For Ge (P4_32_12), the thickness of a hydrogen-capped film with (001) faces is varied until the band gap is 1.350 eV within 0.030 eV. All runs use PBEsol in VASP. The available settings are limited to 5.3, 7, 8.8 and 10.5 Å.

The first run, at 7 Å, gives 1.483 eV. Too high, with no direction known from one run. A second run at 10.5 Å yields 1.148 eV. Since the target falls between the results at 7 Å and 10.5 Å, the next run is at 8.8 Å: 1.348 eV. The result is within the tolerance, and the search stops.